The task is to find the biaxial strain in the (001) plane at which RhBi2 (P2_1/c) has an in-plane stress of 1.14 GPa, within 0.30 GPa, using SevenNet-0 calculations in SevenNet 0.13.0. Runs are possible at -3, -1.5, +1.5 and +3 %, and at no other settings.

At +3 %, the starting point, the result is 2.50 GPa. It is well established that more stretching needs more tensile stress. Given that the current value is too high, -1.5 % is the natural next choice, and it yields -1.52 GPa.

A straight line through the last two runs reaches the target at about +1.5 %. The nearest available setting is +1.5 %, which gives 1.30 GPa. This lands close enough to the target of 1.14 GPa, and the search stops there.